Here the question is which of 10 crystals of space group Cm reaches a band gap of 2.862 eV, within 0.100 eV. The candidates are calculated with TPSS in VASP, one at a time. The crystal structures were relaxed beforehand with r2SCAN, a different method from the one used for these values. Each candidate's mean atomic mass is known in advance. The values are as follows.

| candidate | mean atomic mass (u) |
|---|---|
| Nb2W2Mo | 129.9 |
| Mg3Be2CdTe6 | 80.7 |
| Ga5InSb5As | 95.6 |
| HfW3Si5 | 96.7 |
| TiSn3TeSe3S4 | 74.7 |
| Al5InAs5P | 54.6 |
| Na3Y3Se5S | 63.6 |
| Y2ScAl8InN12 | 30.1 |
| ScGa3O6 | 35.0 |
| Al5Ga3Sb2As6 | 64.8 |

Earlier results for crystals of space group Cm show that those with a higher mean atomic mass mostly have a smaller band gap, and this guides the choice of candidates.

For the first candidate, Ga5InSb5As, the band gap is 0.000 eV.

Below the target: a lower mean atomic mass is needed, and Y2ScAl8InN12, at 30.1 u, gives 2.767 eV.

This matches the target within the tolerance, so this crystal is the one we were looking for.